**Strain along [0001] under uniaxial stress needed for a given density in Cd (hcp)**

Calculations with PBEsol, run in Quantum ESPRESSO, were used to find the strain along [0001] under uniaxial stress that brings the density of Cd (hcp) to 8.86 g/cm³, allowing a deviation of 0.01 g/cm³. For this question the available runs cover -0.8, 0, +0.8 and +1.6 % only.

The first run, at +1.6 %, gives 8.70 g/cm³. So far the result is too low. It is known that stretching a crystal usually lowers its density, so +0.8 % is the natural next step, and it gives 8.76 g/cm³. A linear estimate from the last two results puts the target near −0.53 %, so the next run is at −0.8 %, the closest setting available, and gives 8.86 g/cm³. This meets the target of 8.86 g/cm³ within the tolerance, and the search is complete.